Which of 8 silicon-doped crystals has a maximum gap near the Fermi level of 1.3 eV, within 0.2 eV? The maximum gap near the Fermi level is calculated with LDA in the unnamed plane-wave code, one candidate at a time. The table lists the change in volume per atom of every candidate, taken from earlier calculations.

| candidate | crystal structure | defect | change in volume (%) |
|---|---|---|---|
| CaF2 | fluorite | Si-doped, cell of 24 atoms | 1.5 |
| GaAlAs2 | P-4m2 | Si-doped, cell of 32 atoms | 0.0 |
| H4NF | P6_3mc | Si-doped, cell of 36 atoms | 9.0 |
| Al3GaO6 | R3 | Si-doped, cell of 40 atoms | 0.4 |
| Sc2InN3 | P-3m1 | Si-doped, +3% biaxial strain in the (0001) plane, cell of 24 atoms | -1.7 |
| ScAlGaInO6 | R3 | Si-doped, cell of 40 atoms | 0.1 |
| Ga2AsP | R3m | Si-doped, cell of 32 atoms | -0.3 |
| InPS4 | I-4 | Si-doped, cell of 48 atoms | -0.1 |

The search is guided by earlier results for silicon-doped crystals, in which a larger change in volume per atom mostly came with a larger maximum gap near the Fermi level.

Run 1: Si-doped Ga2AsP, with a maximum gap near the Fermi level of 0.8 eV. The result falls short of the target. Next comes Si-doped Al3GaO6, whose change in volume per atom is larger at 0.4 %. Result: 4.9 eV. Linear estimate from the last two results: a change in volume per atom of about -0.2 %. The closest remaining candidate is Si-doped InPS4, at -0.1 %. Result: 2.1 eV. Total: three runs. Expected change in volume per atom of the wanted crystal, from the data and the guiding rule: -0.3 % to -0.1 %. No untried candidate lies within these bounds, so the search closes here. The closest result was that of Si-doped Ga2AsP, with 0.8 eV.